**Targeting a given degree of spin polarisation near the Fermi level within crystals of space group Cmmm that contain platinum**

The search covers 10 crystals of space group Cmmm that contain platinum, looking for a degree of spin polarisation near the Fermi level of 21.8 % with a tolerance of 2.0 %. Each candidate is calculated separately with PBEsol in VASP. Earlier calculations provide the volume per atom of all candidates, as summarized below.

| candidate | volume per atom (Å³) |
|---|---|
| Fe2Co3Pt | 11.670 |
| Fe2CoPt | 12.240 |
| FeNi2Pt | 12.000 |
| MnFe2Ni2Pt3 | 12.830 |
| Fe2NiPt | 12.211 |
| Al4CoPtRu2 | 12.964 |
| Co3Cu2Pt | 11.681 |
| Al4CoPtRh2 | 12.996 |
| Mn2Ni5Pt | 11.459 |
| Mn2NiPt | 13.287 |

Within crystals of space group Cmmm that contain platinum, those with a larger volume per atom have mostly shown a lower degree of spin polarisation near the Fermi level in earlier results, and the selection follows this rule.

1. The first candidate is Al4CoPtRu2, with a degree of spin polarisation near the Fermi level of 4.5 %.
2. With the result below the target, the search moves to a smaller volume per atom and takes Fe2CoPt (12.240 Å³), which gives 52.0 %.
3. A linear estimate from the last two results places the target near a volume per atom of 12.700 Å³. The closest remaining candidate is MnFe2Ni2Pt3 (12.830 Å³), which yields 32.5 %.

At this point the search is closed without a result. Its guiding rule and the values obtained so far require volume per atom between 12.830 Å³ and 12.964 Å³. The untried candidates all lie outside this window. The nearest computed value was MnFe2Ni2Pt3's, at 32.5 %.